For Al2O3 (R3m), the aim is a volume per atom of 8.835 Å³, within 0.020 Å³, and the quantity to be varied is the biaxial strain in the (0001) plane. The calculations were carried out at the PET-OMAD-S level in UPET 0.3.1. Calculations are, however, available only at -3, -2, -1 and 0 %, so the answer must be drawn from these settings alone.

The calculation at -3 % returns 8.692 Å³. It is known that stretching a crystal usually gives it more volume. As the result obtained so far is too low, the search moves accordingly to -1 %, where the value is 8.980 Å³. Drawing a straight line through the two most recent results, one expects the target at roughly -2.0 %. At -2 %, the nearest available setting, the value is 8.836 Å³. This falls within the tolerance, and the search concludes after three runs.